Which of the crystals of three elements reaches the wanted formation energy

Target: a formation energy of -1.627 eV/atom ± 0.060 eV/atom, among 8 crystals of three elements. Each formation energy is calculated individually with SevenNet-l3i5 in SevenNet 0.13.0.

The table lists the mean nearest-neighbour distance of each candidate, taken from earlier calculations.

```
candidate              mean nearest-neighbour distance (Å)
BaAl4Si3 (P4/mmm)                                     2.68
GaIn3O6 (R3)                                          2.08
HfSi2O6 (C2)                                          1.67
LiAlTe2 (R-3m)                                        2.87
Ga8As3P5 (Pm)                                         2.40
BaSc4Si3 (P4/mmm)                                     2.87
Al3Ga2N5 (R3m)                                        1.91
LiAlSi (half-Heusler)                                 2.57
```

The choice of candidate follows a trend seen in earlier results for crystals of three elements: a larger mean nearest-neighbour distance mostly comes with a higher formation energy.

1. The first candidate is BaAl4Si3, with a formation energy of -0.155 eV/atom.
2. That is too high, so a crystal with a smaller mean nearest-neighbour distance comes next: GaIn3O6, with a mean nearest-neighbour distance of 2.08 Å. It gives -1.608 eV/atom.

This is the crystal the search was looking for.